# Picking a candidate from films that contain nitrogen with a given ionisation energy

To find which of 12 films that contain nitrogen has an ionisation energy of 3.9 eV within 0.1 eV, I calculated the ionisation energy for one candidate at a time with optB88-vdW in SIESTA. Before these calculations, the structures had been relaxed with a different method, PBE. Earlier calculations give the following band gaps for the candidates:

| candidate | crystal structure | film | band gap (eV) |
|---|---|---|---|
| ScAlGaN3(010) | Imm2 | 6.6 Å | 1.9 |
| Sc3InN4(010) | C2/m | 6.5 Å | 1.0 |
| MgHfN2(110) | I-42d | 8.6 Å | 1.3 |
| InN(10-10) | wurtzite | 12.4 Å | 0.3 |
| Si2CN4(100) | Aea2 | 8.3 Å | 3.6 |
| MgSiN2(010) | Pna2_1 | 13.0 Å | 3.1 |
| Ca3BN3(110) | P4/mmm | 12.6 Å | 0.8 |
| Y2ScInN4(010) | Cm | 8.4 Å | 0.8 |
| ScN(001) | rock salt | 4.5 Å | 0.6 |
| Lu2In3N5(010) | Immm | 9.5 Å | 0.2 |
| ZnSiN2(11-20) | R3m | 4.6 Å | 1.0 |
| GaN(10-10) | wurtzite | 5.6 Å | 1.8 |

What helps in picking candidates is that, for films that contain nitrogen, earlier results mostly pair a larger band gap with a higher ionisation energy.

1. Starting with Y2ScInN4(010), the result is 3.3 eV.
2. Too low. A larger band gap should help, so MgHfN2(110) is next, with a band gap of 1.3 eV, and it gives 3.9 eV.

With 3.9 eV, MgHfN2(110) is close enough to 3.9 eV. The search needed two runs.